The goal is a shear modulus of 126.52 GPa, within 1.00 GPa. There are 13 crystals of three elements to choose from, and each is calculated with PET-OMat-S+D3(BJ) in UPET 0.3.1 only when needed.

From earlier calculations, the volume per atom is already known for each candidate:

```
candidate         volume per atom (Å³)
Ca3BiCl3 (Pm-3m)                 30.40
TiBrCl (P4/nmm)                  21.74
Zr2I3Br3 (Pm)                    33.57
Cd2AsI (P3m1)                    33.24
WMo3S8 (Imm2)                    17.53
HfSn2Se6 (C2/m)                  25.41
Zn3TeS2 (P3m1)                   22.22
GaCuI4 (C2/m)                    29.96
LiBS2 (I-42d)                    14.24
Sc2InN3 (I4/mmm)                 11.74
BiSb3Te6 (R-3m)                  32.54
YScN2 (P-4m2)                    16.07
YInN2 (P-4m2)                    16.89
```

Among crystals of three elements, earlier results show that a larger volume per atom mostly goes with a lower shear modulus. We use this to choose the next candidate.

The search begins with YInN2, whose shear modulus is 31.20 GPa. That is too low, so the next candidate should have a smaller volume per atom: Sc2InN3, with 11.74 Å³. It gives 126.42 GPa. The search among the candidates therefore ends with this crystal, whose result lies within the tolerance.